Finding the pressure that gives NbAu2 (P6/mmm) a target mean nearest-neighbour distance

This workflow looks for the pressure that brings the mean nearest-neighbour distance of NbAu2 (P6/mmm) to 2.64 Å, with a tolerance of 0.01 Å. The calculations use PBEsol in the unnamed code. Runs are available only at the following settings: 0, 4, 8 and 12 GPa.

The search starts at 0 GPa, where the result is 2.69 Å. Because pressure usually brings the atoms closer together, and the value so far is too high, the workflow moves to 8 GPa. This run gives 2.66 Å. A straight line through the last two runs reaches the target at about 13.3 GPa. The nearest available setting is 12 GPa, which gives 2.64 Å. The search is complete after three runs, because this value is within the tolerance.